Finding the biaxial strain in the (001) plane that gives ZrHf3C2N2 (C2/m) a target density

Target: a density of 11.506 g/cm³ ± 0.040 g/cm³ for ZrHf3C2N2 (C2/m). The setting varied is biaxial strain in the (001) plane, and each run is a PET-OMat-S calculation in UPET 0.3.1. The available settings are limited to -2.4, -1.2, 0, +1.2 and +2.4 %.

Run 1 is at -1.2 % and gives 11.710 g/cm³. It is known that stretching a crystal usually lowers its density. As the value at this point was too high, 0 % was chosen next and returned 11.505 g/cm³. This is within the tolerance of the target, so the search ends here.